Finding the biaxial strain in the (0001) plane at which Al2BP3 (P3m1) reaches a given mean nearest-neighbour distance

For Al2BP3 (P3m1), a mean nearest-neighbour distance of 2.1597 Å is wanted, with a tolerance of 0.0010 Å. The biaxial strain in the (0001) plane is changed from run to run, and the mean nearest-neighbour distance is calculated each time with PBEsol in Quantum ESPRESSO 7.5. For this question, the settings at which runs can be carried out are -2.4, -1.6, -0.8 and 0 %, and no others.

The first run is made at -1.6 %, and a value of 2.1533 Å is obtained.

So far the result is too low. It is known that stretching a crystal usually moves its atoms apart. Accordingly, 0 % is tried next, and 2.1665 Å is obtained.

From the last two runs, a straight line gives about -0.82 % for the target. The closest available setting, -0.8 %, is chosen, and 2.1599 Å is found.

The result is close enough to the target, 2.1597 Å, and no further runs are needed. In total, three runs were made.

For reference, every run made so far is given below, in order.

| strain (%) | mean nearest-neighbour distance (Å) |
|---|---|
| -1.6 | 2.1533 |
| 0 | 2.1665 |
| -0.8 | 2.1599 |